Search over share of Ni replaced by Pt for a target density of NiSi2 (fluorite)

The question is which share of Ni replaced by Pt brings the density of NiSi2 (fluorite) to 8.737 g/cm³ within 0.200 g/cm³. It is answered by runs with PET-OMAD-S in UPET. The available settings are limited to 0, 25, 50, 75 and 100 %.

The first run, at 25 %, gives 5.970 g/cm³. The value is below the target. With one point the direction is unknown. A second run at 50 % gives 6.984 g/cm³. Joined by a straight line, the last two runs reach the target at about 93 %. So the next run is at 100 %, the nearest setting available. It gives 8.768 g/cm³. This matches the target of 8.737 g/cm³ within the tolerance. The search stops here.